For HgCdTe2 (P3m1), I determine with MACE-MPA-0+D3(BJ) calculations in MACE the pressure at which the mean nearest-neighbour distance comes to 2.7781 Å within 0.0070 Å. Calculations were feasible at 0, 1, 2 and 4 GPa and at no other setting.

I begin at 0 GPa, where I find 2.8329 Å. At this point my result was too high. It is known that pressure usually brings the atoms closer together, so the next setting I chose was 1 GPa, and it yielded 2.8101 Å. A linear estimate from the last two points gives about 2.4 GPa. I therefore run at 2 GPa, the nearest available setting, and get 2.7906 Å. The last step helped but did not go far enough. A run further on, at 4 GPa, yields 2.7579 Å. I could not find a setting that reaches 2.7781 Å within the tolerance. The neighbouring settings 2 GPa and 4 GPa bracket the target, yet both miss it. I report 2 GPa as the closest, at 2.7906 Å, and a straight line between the two results crosses the target at roughly 2.8 GPa.